A search was made for the pressure at which the volume per atom of WSnO5 (I4mm) equals 18.068 Å³ to within 0.090 Å³, using r2SCAN as implemented in the unnamed code. Calculations are available only at 0, 3, 6 and 12 GPa, so the search is confined to these settings.

The first calculation, at 12 GPa, gives 16.616 Å³. Because pressure lowers the volume per atom, a result that is too low points to the side of the range where 3 GPa lies, and the run at that setting gave 18.031 Å³. That result falls within the tolerance, which brought the search to an end.